This entry records a search among 13 films with (100) faces for one with a minimum direct gap of 2.14 eV, within 0.10 eV. Candidates are calculated one after another with r2SCAN, using the unnamed plane-wave code.

For reference, the table below lists the mean nearest-neighbour distance of every candidate from previous calculations.

```
candidate       crystal structure    film  mean nearest-neighbour distance (Å)
CaZnBiF(100)               P4/nmm   4.2 Å                                 2.42
HgCdSe2(100)               Pmn2_1  11.0 Å                                 2.62
CaLi2SiO4(100)              I-42m  10.0 Å                                 1.79
Hf2N2O(100)                  C2/m  17.8 Å                                 2.10
SrCu2O3(100)                 Pmmn   8.0 Å                                 1.98
CsRbO2(100)                  Imm2   6.3 Å                                 2.18
BeAg2SnS4(100)                I-4  11.3 Å                                 2.22
Ba2CdAs2(100)              Cmc2_1   9.1 Å                                 2.87
Sr3SiO(100)                  Pnma  14.1 Å                                 2.64
WO3(100)                   P4/ncc   7.9 Å                                 1.77
ScZrTaO6(100)              P4_2nm   7.2 Å                                 1.96
In2BAs3(100)                 Imm2   5.9 Å                                 2.26
Ba2MgAs2(100)              Cmc2_1   9.1 Å                                 2.85
```

For films with (100) faces, previous results suggest that the minimum direct gap is mostly smaller when the mean nearest-neighbour distance is larger, and the candidates are chosen with this in mind. Starting with CaLi2SiO4(100), the result is 4.42 eV. Since this lies above the target, the next candidate is CaZnBiF(100), with a larger mean nearest-neighbour distance of 2.42 Å. It gives 0.44 eV. On a linear estimate, the target corresponds to a mean nearest-neighbour distance near 2.15 Å. Among the remaining crystals CsRbO2(100) is closest, at 2.18 Å, and its result is 1.13 eV. The value is below the target. The next candidate has a smaller mean nearest-neighbour distance: ScZrTaO6(100), at 1.96 Å, which gives 3.96 eV. The last two results, joined by a straight line, reach the target at a mean nearest-neighbour distance of approximately 2.10 Å. The next candidate is therefore Hf2N2O(100) (2.10 Å), giving 2.49 eV. The search ended without a match. Going by the results so far and the rule that guided the search, the wanted crystal should have a mean nearest-neighbour distance between 2.10 Å and 2.18 Å, but none of the untried candidates falls within that range. The closest result was that of Hf2N2O(100), at 2.49 eV.